### Identification of a crystal with a target volume per atom among crystals that contain cadmium

For a set of 12 crystals that contain cadmium, a candidate with a volume per atom of 32.94 Å³, within 0.50 Å³, was sought. The calculations were performed with GPAW and PBEsol, one candidate at a time.

The candidates are listed below together with their known mean atomic mass.

```
candidate    structure  mean atomic mass (u)
MnCdTe2         P4/mmm                 105.6
SrCaCd4P4         C2/m                  70.1
CdCu2SnSe4       I-42m                  84.3
Zn2Cd2Te3S          Cm                  96.3
CdBi2           I4_122                 176.8
Li2TlCd          F-43m                  82.7
ZnCdTe2            R3m                 108.2
Mg4ZnCdAs4          Pm                  57.5
Cd3PbS4           Amm2                  84.1
Zn2Cd2SnTe5         Cc                 111.2
Ga2CdSnAs4       I-42m                  83.8
InCd2AgSe4       I-42m                  95.4
```

The choice of the next candidate was based on earlier results for crystals that contain cadmium, according to which a higher mean atomic mass is mostly accompanied by a larger volume per atom.

The first candidate was InCd2AgSe4, for which a volume per atom of 27.62 Å³ was obtained. Since the value fell short of the target, Zn2Cd2SnTe5, with a higher mean atomic mass of 111.2 u, was calculated next, yielding 32.10 Å³. A crystal with a higher mean atomic mass was required, since the result was too low. For CdBi2, with 176.8 u, the calculation yielded 33.15 Å³. This crystal is therefore the one that was sought, and the search was ended.